Control of the lattice parameter a of LiCl (rock salt) by the share of Li replaced by Na

At which share of Li replaced by Na does the lattice parameter a of LiCl (rock salt) reach 5.4543 Å, within 0.0300 Å? PET-OMat-S calculations in UPET 0.3.1 answer this. Calculations are available only at the following settings: 0, 25, 50, 75 and 100 %.

At 75 %, the first run yields 5.5895 Å. This is too high, and one run does not show which way to go. A second run at 25 % gives 5.3182 Å. A straight line through the last two runs reaches the target at about 50 %. The nearest available setting, 50 %, gives 5.4649 Å. The value falls inside the tolerance around the target, 5.4543 Å, and the search ends.